Using MACE with MACE-MPA-0, the mean nearest-neighbour distance is calculated for one candidate at a time, to find which of 10 crystals of space group Cm has a value of 2.560 Å, within 0.030 Å. The table below lists the known mean atomic mass for each of the candidates.

| candidate | mean atomic mass (u) |
|---|---|
| AlGa4InAs6 | 72.5 |
| Lu2NbAlO7 | 52.9 |
| ZnSn5O6 | 62.9 |
| CdCoSe2 | 82.3 |
| AlGaIn2SbAs3 | 84.1 |
| Al8As7P | 48.2 |
| Al3InBi3As | 112.2 |
| NiCu4Ag | 70.1 |
| NbW2Si5Ge | 74.8 |
| YAl2Ga4InN8 | 40.5 |

The choice of candidates was guided by a trend seen in earlier results for crystals of space group Cm: those with a higher mean atomic mass mostly have a larger mean nearest-neighbour distance.

CdCoSe2 is calculated first, with a result of 2.448 Å.

The result lies below the target, so AlGaIn2SbAs3 is tried next, as its mean atomic mass is higher (84.1 u). It gives 2.575 Å.

The result is within the tolerance, which means this crystal is the answer, found after two runs.